**Screening crystals of space group C2 for a set value of formation energy**

The goal is a crystal with a formation energy of -1.36 eV/atom, within 0.10 eV/atom, from among 14 crystals of space group C2. Each candidate is computed separately using MACE-MPA-0 in MACE. For each candidate, the mean nearest-neighbour distance is already available from previous calculations.

```
candidate	mean nearest-neighbour distance (Å)
CdGe2SnO7	1.835
Cu5Sn	2.636
Ti4Ni3Si3Ge2	2.463
Zn2GeO3	1.940
Si3C	1.948
Ti2SiGeO8	1.714
Al3AsP2O12	1.620
MgCdSi2As2P2	2.380
MgZn3Si4O12	1.711
Tl3Cu5O4	2.017
SiGe2SnO8	1.726
LuYTa2O8	1.974
CdSi2GeO7	1.717
LaScSi2O7	1.748
```

For crystals of space group C2, earlier results indicate that the formation energy is mostly higher where the mean nearest-neighbour distance is larger. This serves as a guide. For the first candidate, Cu5Sn, the calculated formation energy is 0.02 eV/atom. A value above the target calls for a smaller mean nearest-neighbour distance. The choice is MgCdSi2As2P2, whose mean nearest-neighbour distance is 2.380 Å, and its result is -0.27 eV/atom. Since the value is too high, the search moves to a smaller mean nearest-neighbour distance. Tl3Cu5O4, with 2.017 Å, gives -0.55 eV/atom. To bring the value down, a candidate with a smaller mean nearest-neighbour distance is taken: CdGe2SnO7, at 1.835 Å. The result is -1.72 eV/atom. By a linear estimate from the last two results, the target corresponds to a mean nearest-neighbour distance near 1.891 Å. Zn2GeO3, with 1.940 Å, is the closest remaining candidate and gives -1.37 eV/atom. The search is complete. This crystal is the one that was looked for.